### Searching over the biaxial strain in the (001) plane for a target density in KNiF3 (cubic perovskite)

The task is to find the biaxial strain in the (001) plane at which KNiF3 (cubic perovskite) has a density of 3.96 g/cm³, within 0.01 g/cm³. The calculations are carried out with PBEsol+U in SIESTA. Calculations are possible at -0.75, 0, +0.75 and +1.5 %, but not at any setting in between.

At +1.5 %, the first calculation gives 3.92 g/cm³.

The value so far is too low. Since stretching a crystal usually lowers its density, the next setting should be +0.75 %, which gives 3.97 g/cm³.

The target of 3.96 g/cm³ is met within the tolerance, and the search ends here.

For exactly 3.96 g/cm³, interpolation between the runs gives about +0.900 %.